The task is to find the biaxial strain in the (110) plane at which the density of ZnCu2O4 (I4_1/amd) reaches 5.28 g/cm³, within 0.01 g/cm³. We answer this with CHGNet 0.3.0 calculations in the chgnet package. Calculations are limited to this set: -1, 0, +1 and +2 %.

Starting at +2 %, we obtain 5.24 g/cm³.
The result so far is too low. Since stretching a crystal usually lowers its density, the next run uses +1 %, which gives 5.28 g/cm³.
At +1 % the value is 5.28 g/cm³, which is close enough to 5.28 g/cm³. This took two runs.